We searched for the share of S replaced by Se that brings the lattice parameter c of NaYS2 (R-3m) to 20.26 Å within 0.05 Å, using PBEsol in the unnamed plane-wave code. Runs are available only at 0, 33.3, 50, 83.3 and 100 %.

A first calculation at 0 % yields 19.76 Å. Since the first run was already at an end of the range and came out too low, all remaining settings lie on one side. 50 % is next and gives 20.24 Å. This lies close enough to the target of 20.26 Å, and the search is complete after two runs.